Effect of strain along [010] under uniaxial stress on the mean nearest-neighbour distance of AlGaIn2SbAs3 (Pmm2), with a target value in view

Question: what strain along [010] under uniaxial stress gives AlGaIn2SbAs3 (Pmm2) a mean nearest-neighbour distance of 2.5371 Å, within 0.0010 Å? The runs below use PBEsol as implemented in VASP 6.6.1. The settings I can compute are limited to -2, -1, 0, +1 and +2 %.

My first run is at -2 %. It gives 2.5318 Å.

My current result is too low, and stretching a crystal usually moves its atoms apart. I therefore chose -1 % and obtained 2.5371 Å. It matches the target of 2.5371 Å within the tolerance. Search complete.